Target: a density of 5.69 g/cm³ for Cu2ZnSnSe4 (I-4), within 0.01 g/cm³. To get there, the biaxial strain in the (001) plane is changed and each run is calculated in GPAW with PBEsol. Runs can be done only at -1.2, 0, +1.2 and +2.4 %.

First run at +2.4 %: 5.64 g/cm³. So far the value is too low. Known from physics: stretching a crystal usually lowers its density. Next run uses +1.2 % and gives 5.68 g/cm³. This meets the target of 5.69 g/cm³. Search ends.